# Finding a given formation energy among crystals that contain caesium

The question is which of 13 crystals that contain caesium has a formation energy of −1.710 eV/atom, within 0.060 eV/atom. The formation energy is calculated with PBE+U in VASP, one candidate at a time. The mean atomic mass of every candidate is already known and is listed below.

<table>
<tr><th>candidate</th><th>structure</th><th>mean atomic mass (u)</th></tr>
<tr><td>Cs2Mn2Pb2O7</td><td>P-3m1</td><td>69.4</td></tr>
<tr><td>CsRbMnO2</td><td>P2_12_12_1</td><td>61.1</td></tr>
<tr><td>CsK2Mn3F9</td><td>P6_3/mmc</td><td>36.5</td></tr>
<tr><td>CsCr4O8</td><td>I4/m</td><td>36.1</td></tr>
<tr><td>Cs2RbFe2F9</td><td>P6_3/mmc</td><td>45.3</td></tr>
<tr><td>CsTiFeO4</td><td>Imm2</td><td>42.9</td></tr>
<tr><td>Cs2Ni2Ge2O7</td><td>P-31m</td><td>49.3</td></tr>
<tr><td>CsRbCrO3</td><td>Cmce</td><td>53.1</td></tr>
<tr><td>Cs3Rb3CoO4</td><td>P6_3mc</td><td>70.7</td></tr>
<tr><td>CsRb2Cr2F9</td><td>P6_3/mmc</td><td>41.3</td></tr>
<tr><td>CsRb2CrF7</td><td>P4/mbm</td><td>44.4</td></tr>
<tr><td>Cs4Rb2V2O7</td><td>P2_1/c</td><td>61.1</td></tr>
<tr><td>CsCrS2O8</td><td>P321</td><td>31.4</td></tr>
</table>

Earlier results for crystals that contain caesium show that those with a higher mean atomic mass mostly have a higher formation energy, and this guides the choice of candidates.

The crystal CsCr4O8 comes first, and its formation energy turns out to be −2.102 eV/atom. To bring the result up, a crystal with a higher mean atomic mass is needed, and CsRb2CrF7, with a mean atomic mass of 44.4 u, gives −2.970 eV/atom. For CsRb2CrF7 the result departed from the target against expectation, showing that the mean atomic mass is only part of the picture. The search carries on from here. Since the result lies below the target, the next candidate should have a higher mean atomic mass. The crystal Cs3Rb3CoO4, with 70.7 u, gives −1.163 eV/atom. Since the result lies above the target, the next candidate should have a lower mean atomic mass. The crystal Cs4Rb2V2O7, with 61.1 u, gives −2.066 eV/atom. That is too low, so a crystal with a higher mean atomic mass is chosen next: Cs2Mn2Pb2O7, whose mean atomic mass is 69.4 u. It gives −1.651 eV/atom. The value is close enough to the target of −1.710 eV/atom, so the search ends with this crystal.